Search among 11 crystals that contain sulfur for one with a mean nearest-neighbour distance of 2.7995 Å, with a tolerance of 0.0200 Å. The mean nearest-neighbour distance of each candidate is calculated in turn, with LDA in CP2K. Candidates and their known mean atomic mass:

| candidate | structure | mean atomic mass (u) |
|---|---|---|
| Mo2SeS3 | Pm | 61 |
| Sn3SO6 | Cmcm | 48 |
| TiMoTeSe2S | Pm | 77 |
| MgZnSeS | Pmm2 | 50 |
| SeS3 | Im-3m | 44 |
| Cr2S3 | R-3 | 40 |
| MgSn3S4 | Pm-3m | 64 |
| ScAl2InS6 | Cm | 41 |
| Cd2TeS | R-3m | 96 |
| GaSBr | Pmmn | 61 |
| CdS | P6_3mc | 72 |

Earlier results for crystals that contain sulfur show that those with a higher mean atomic mass mostly have a larger mean nearest-neighbour distance. This guides the choice among the candidates. A first calculation on Mo2SeS3 returns 2.4059 Å. The result lies below the target, so the search moves to a higher mean atomic mass. Cd2TeS, at 96 u, gives 2.7933 Å. That matches the target within tolerance, and the search ends with this crystal.